Control of mean nearest-neighbour distance in Al4CoRh2Ru (P4mm) by biaxial strain in the (001) plane

For Al4CoRh2Ru (P4mm), the biaxial strain in the (001) plane is sought at which the mean nearest-neighbour distance equals 2.530 Å to within 0.001 Å. Each run uses MACE-MPA-0 in MACE 0.3.16. The available settings are limited to -2.25, -1.5, -0.75 and 0 %.

The search begins at 0 %, with a result of 2.551 Å.

The value so far is too high. Since stretching a crystal usually moves its atoms apart, the next setting is -1.5 %, which gives 2.536 Å.

The last two runs, joined by a straight line, point to about -2.10 %. At -2.25 %, the nearest available setting, the result is 2.530 Å.

This meets the target of 2.530 Å within the tolerance, and no further runs are needed.

The complete sequence of runs described above is given in the following table.

| strain (%) | mean nearest-neighbour distance (Å) |
|---|---|
| 0 | 2.551 |
| -1.5 | 2.536 |
| -2.25 | 2.530 |